## Target density for CaV4CuO12 (P-1): search over the biaxial strain in the (001) plane

Calculations with PET-OMat-S in UPET 0.3.1 are used to find at which biaxial strain in the (001) plane the density of CaV4CuO12 (P-1) comes to 3.293 g/cm³, within 0.008 g/cm³. Calculations can be done at -1.5, -0.75, 0, +0.75 and +1.5 % only.

The first run, at 0 %, gives 3.258 g/cm³. The value so far is too low. Since stretching a crystal usually lowers its density, the next setting is -1.5 %. It gives 3.336 g/cm³. A linear estimate from the last two runs puts the target near -0.67 %. We run at -0.75 %, the closest setting, and get 3.296 g/cm³. The target is met within the tolerance, and the search is complete.

All runs described above are listed here in order.

| strain (%) | density (g/cm³) |
|---|---|
| 0 | 3.258 |
| -1.5 | 3.336 |
| -0.75 | 3.296 |